Ru (hcp): the biaxial strain in the (0001) plane that gives a chosen Fermi velocity

At which biaxial strain in the (0001) plane does the Fermi velocity of Ru (hcp) come to 6.551 ×10⁵ m/s? The tolerance is 0.020 ×10⁵ m/s. Runs are done with WC in PySCF. The input structures had been relaxed with PBEsol first. The choice is limited to 0, +1, +2 and +3 %. Runs at other settings are not possible.

At 0 %, the first calculation gives 6.725 ×10⁵ m/s.

Run one was at an extreme setting. The value was above the target. Only one direction is left to search. +1 % was tried next. Result: 6.610 ×10⁵ m/s.

Right direction, too short a step. Next: +2 %. Result: 6.501 ×10⁵ m/s.

No setting reaches the target of 6.551 ×10⁵ m/s. The neighbouring settings +1 % and +2 % give results on either side of it. Neither result is within the tolerance. The closer one is +2 %, with 6.501 ×10⁵ m/s. A straight line between the two results reaches the target at about +1.5 %.